Calculations with PBE+D3(BJ) in VASP serve to find the strain along [010] under uniaxial stress at which the density of LaTe3 (Cmcm) equals 7.009 g/cm³ within 0.008 g/cm³. Calculations are available only at -1, 0, +1 and +2 %.

Starting at 0 %, the result is 6.957 g/cm³.
Since stretching a crystal usually lowers its density and the present value is too low, −1 % is the natural next setting. It yields 7.012 g/cm³.
With this value inside the tolerance, no further runs are needed.